**Protocol: setting the lattice parameter b of AlB3N4 (Imm2) through the pressure**

At which pressure does the lattice parameter b of AlB3N4 (Imm2) reach 12.533 Å, within 0.070 Å? This is answered by calculations with PBE+D3(BJ) in VASP 6.6.1. Within this protocol, a run can be made at each of 0, 2, 4 and 6 GPa, and at no setting outside this list.

A first calculation at 0 GPa returns 13.252 Å.

Because pressure usually shortens the lattice parameters, a result that is too high tells us which side to search next. The protocol takes 4 GPa and obtains 12.159 Å.

From the last two results a linear estimate of 2.6 GPa follows. The nearest available setting to this is 2 GPa, which gives 12.581 Å.

The deviation from the target is now within the tolerance. The search therefore ends after three runs.